So, for Pt2Si (P-62m), we're looking for the share of Pt replaced by Ni where the formation energy comes out at -0.569 eV/atom, within 0.003 eV/atom. Each run is a MACE-MPA-0 calculation in MACE 0.3.16. Before guessing, remember that the setting can only be 0, 33.3, 50 and 100 %, because those are the runs we are able to do.

First we try 50 %, which gives -0.556 eV/atom. Higher than we want. A single run can't show the direction, so we take 0 % next and get -0.617 eV/atom. Put a straight line through the last two results and it crosses the target around 39 %. The closest setting on offer is 33.3 %, which gives -0.567 eV/atom. Close enough to -0.569 eV/atom, and the search ends after three runs.